The strain along [001] under uniaxial stress is sought at which the minimum direct gap of ZnF2 (rutile) reaches 7.046 eV, within 0.010 eV. This is answered by calculations with G0W0@PBE in VASP. Relaxation of the structures was done beforehand, with PBE. Calculations can be carried out at -3, -1.5, 0, +1.5 and +3 %, and at no other settings.

The first run is made at 0 %. It gives 6.977 eV. Too low a value is obtained. One run does not show the direction. A second run is therefore made at +1.5 %, with 6.923 eV.

A straight line through the last two runs reaches the target at about −1.9 %. The nearest available setting is −1.5 %. It gives 7.039 eV. This lies within the tolerance of the target. The search is finished after three runs.